The target is an effective electron mass of 0.335 mₑ, with a tolerance of 0.040 mₑ, and the candidates are 8 crystals that contain scandium. Their effective electron mass is calculated individually with BLYP in Quantum ESPRESSO. Structural relaxation preceded the calculations and was carried out with PBEsol.

The band gap of each candidate is known from earlier calculations and is listed in the following table.

\begin{tabular}{lrr}
\hline
candidate & structure & band gap (eV) \\
\hline
LaScO3 & R-3c & 4.15 \\
ScInN2 & R-3m & 1.99 \\
Ba2Sc4ZrHfO12 & Pm & 3.49 \\
Sc3Al2InN6 & P3m1 & 2.18 \\
ScGa2In3N6 & Cm & 0.90 \\
ScIn3B2N6 & Cm & 0.61 \\
ScAl2In3N6 & Cm & 1.32 \\
ScAl2BiO6 & I-42m & 2.82 \\
\hline
\end{tabular}

The selection relies on a trend found earlier for crystals that contain scandium: a larger band gap mostly accompanies a larger effective electron mass.

The first calculation, for ScAl2In3N6, yields an effective electron mass of 0.218 mₑ. The result falls short of the target. The next candidate is therefore Sc3Al2InN6, whose band gap is larger at 2.18 eV. Its result is 0.371 mₑ. With this result the search among the crystals is complete, after two runs.